This search covers 10 crystals that contain sulfur. We seek a band gap of 2.5 eV within 0.1 eV. Each candidate is calculated in turn with G0W0@PBEsol in VASP. The structures come from an earlier relaxation with PBEsol.

The mean atomic mass is known for every candidate. It is listed below.

```
candidate,structure,mean atomic mass (u)
Zn3CdSe3S,R3m,72
KLiS,P4/nmm,26
Rb2S,antifluorite,68
VCu3Se2S2,Cmm2,58
HgS,P3_121,116
MgS,wurtzite,28
CaMgSO,R3m,28
LiS,P6_3/mmc,20
Cs2Pt3S4,Fmmm,109
SrZrSO2,P4/mmm,49
```

This trend holds for crystals that contain sulfur in earlier results: a higher mean atomic mass mostly means a smaller band gap. It guides the next choice. The first candidate is CaMgSO. Its band gap comes out at 3.8 eV. Too high, so a crystal with a higher mean atomic mass is tried: Rb2S, at 68 u, which gives 3.6 eV. Since the value is too high, we try Cs2Pt3S4. Its mean atomic mass of 109 u is higher. The result is 2.5 eV. This crystal matches the target of 2.5 eV. No further candidates are needed.